We sought the biaxial strain in the (0001) plane at which the band gap of WMoSe2S2 (P3m1) reaches 0.587 eV, within 0.008 eV, using LDA (VWN) calculations in FLEUR. The atomic positions and cell parameters used were those obtained from a previous PBE+D3(BJ) relaxation. Runs are available at -2.4, -1.2, 0, +1.2 and +2.4 % and at no other settings.

We began at +2.4 %, which yields 0.457 eV. Since the first run was made at an extreme setting and the value obtained was too low, the remaining settings all lie on one side. Of these, 0 % is the next, and it gives 0.560 eV. The previous step fell short of the target while moving the right way. The next setting, -1.2 %, gives 0.583 eV. With the target of 0.587 eV now matched within the tolerance, the search ends after three runs.